## Density of states near the Fermi level of TiS (NiAs type) as a function of strain along [0001] under uniaxial stress: locating a target value

For TiS (NiAs type), the strain along [0001] under uniaxial stress is sought at which the density of states near the Fermi level equals 0.536 states/eV per atom within 0.005 states/eV per atom. The search uses PBE as implemented in SIESTA. Note on method: the structures were relaxed with PBEsol ahead of, and independently of, the calculations reported here. The available runs are restricted to -1.6, -0.8, 0, +0.8 and +1.6 %.

The search begins at 0 %, where the value is 0.561 states/eV per atom.
The value is too high. With only one point there is no indication of direction, so a second run follows at -1.6 %, giving 0.617 states/eV per atom.
Fitting a straight line to the last two results puts the target at roughly +0.71 %. The closest setting that can be used is +0.8 %, and it gives 0.535 states/eV per atom.
That lies within tolerance of the target of 0.536 states/eV per atom, and the search stops after three runs.